At which thickness of a film with (11-20) faces does the ionisation energy of InSb (wurtzite) come to 4.879 eV, within 0.010 eV? The question was answered with LDA calculations carried out in Quantum ESPRESSO. Runs are available at 4.5, 6.8, 9.1 and 11.4 Å and at no other settings, which means the setting in question can only be one of these.

The initial run is made at 4.5 Å and gives 5.173 eV. With the first run placed at an extreme setting and its result too high, the remaining choices all lay on one side of it. The search therefore continued with 6.8 Å, and the result there was 5.110 eV. The change went the right way but fell short, and a run further along, at 11.4 Å, yields 4.879 eV. This lies within the tolerance, so the search ends here after three runs.